Finding the share of O replaced by N that gives SiO2 (I4_1/amd) the wanted lattice parameter c

I want to find the share of O replaced by N at which the lattice parameter c of SiO2 (I4_1/amd) reaches 8.68 Å, within 0.01 Å, using PBE calculations in GPAW 26.7.0. I can only run the calculations at 0, 5, 12.5 and 25 %.

First setting tried: 0 %. Result: 8.56 Å. My starting point was already at the end of the range, and the result there was too low. That leaves only one direction to go, so the next run was 12.5 %, which gave 8.61 Å. The last two runs, joined by a straight line, point to about 30.0 %. The closest I can take is 25 %, which gives 8.68 Å. Good enough: the result is within tolerance, and I made three runs in total.